## Comparing crystals of space group C2/m against a target effective hole mass

The aim is to find, among 10 crystals of space group C2/m, a crystal with an effective hole mass of 1.0 mₑ within 0.1 mₑ. Candidates are calculated one after another with PBE in GPAW.

Earlier calculations give the band gap for every candidate, as shown in the table.

```
candidate  band gap (eV)
Sc2Si2O7             4.3
CsLiAu2S2            2.1
Cu7AuO4              0.3
V2Cd2O7              2.4
Si4Ge                0.6
HfSiGe4N8            0.9
LaTaPb2O6            2.0
Al4GeO8              3.7
Na2LaLuS4            2.4
Bi4PClO4             0.5
```

Earlier results indicate that, for crystals of space group C2/m, the effective hole mass is mostly larger where the band gap is larger. The choice of candidates follows this pattern. First in line is Sc2Si2O7, with a calculated value of 3.3 mₑ. Too high. A smaller band gap should help, so LaTaPb2O6 (2.0 eV) comes next and yields 0.9 mₑ. That matches the target of 1.0 mₑ, so this is the crystal that was sought.